This search looks for the strain along [0001] under uniaxial stress at which the density of GeSn2Pb (P3m1) equals 6.38 g/cm³, with a tolerance of 0.01 g/cm³. The calculations are done with PET-MAD-S 1.6 in UPET 0.3.1. Runs can be performed at -3, -2, -1 and 0 % and at no other settings.

At 0 %, the starting point, the result is 6.35 g/cm³.

So far the result is too low. It is known that stretching a crystal usually lowers its density. The search therefore moves to −1 %, which gives 6.38 g/cm³. The target was 6.38 g/cm³. This result is within the tolerance, so no further run is needed.